Which of 14 crystals that contain iron reaches a formation energy of 0.4502 eV/atom, within 0.0600 eV/atom? To answer this, the formation energy is calculated with PBE in the unnamed plane-wave code, one candidate after another. Previous calculations supply the mean nearest-neighbour distance of all candidates considered here, which are listed in the following table.

| candidate | mean nearest-neighbour distance (Å) |
|---|---|
| GaFeSb2O6 (R3) | 1.947 |
| FeAuSO (Cmme) | 2.346 |
| FeBiSO2 (P4mm) | 2.145 |
| Fe2NiRu (P4/mmm) | 2.508 |
| Fe3CoCuPd (Amm2) | 2.531 |
| FeCo2Ni (P4/mmm) | 2.497 |
| FeCo3 (Pmm2) | 2.486 |
| FeMoSbP (Pm) | 2.418 |
| Mn3FeP4 (Pm) | 2.257 |
| Ga4FeAgSe8 (C2) | 2.436 |
| MnAl2FeF10 (C2/m) | 1.842 |
| Fe4C (Pm-3m) | 2.036 |
| Cr6FeNi (Pm-3) | 2.299 |
| Fe3Pb (Fm-3m) | 2.661 |

For crystals that contain iron, earlier results indicate that a larger mean nearest-neighbour distance mostly comes with a higher formation energy. This relation is used to direct the search.

1. The first candidate is Mn3FeP4, and its formation energy is calculated to be −0.6355 eV/atom.
2. Because the value is below the target, Fe2NiRu is tried next, since its mean nearest-neighbour distance of 2.508 Å is larger. It returns 0.1388 eV/atom.
3. A linear estimate based on the last two results suggests a mean nearest-neighbour distance of about 2.609 Å. Of the remaining crystals, Fe3Pb (2.661 Å) lies nearest to this, and its result is 0.4345 eV/atom.

This is accordingly the crystal that the search set out to find.